# Finding a target Debye temperature among crystals of three elements

Among 10 crystals of three elements, the question is which has a Debye temperature of 518 K, within 10 K. To answer it, candidates are calculated in turn with SevenNet-0 in SevenNet. Previous calculations provide the mean nearest-neighbour distance of each candidate. They are listed in the table below.

| candidate | structure | mean nearest-neighbour distance (Å) |
|---|---|---|
| Hf2CoCu | P4/mmm | 2.760 |
| NaAgF3 | cubic perovskite | 2.353 |
| TaRhRu2 | P4/mmm | 2.754 |
| Al5CoNi4 | P4/mmm | 2.487 |
| Co3IrSi8 | Cmmm | 2.323 |
| Sc5InO9 | Cm | 2.092 |
| Ni2SiGe | Pmn2_1 | 2.341 |
| YbPdPt4 | Cmmm | 2.745 |
| Mg5SeS4 | I4/mmm | 2.591 |
| HfTiN2 | P-3m1 | 2.194 |

To choose among the candidates, we use what earlier results for crystals of three elements show: a larger mean nearest-neighbour distance mostly comes with a lower Debye temperature. First calculated is Ni2SiGe, and the result is 303 K. Because this is too low, we try Sc5InO9, which has a smaller mean nearest-neighbour distance (2.092 Å), and obtain 512 K. This crystal is the one that was looked for, so the search ends here.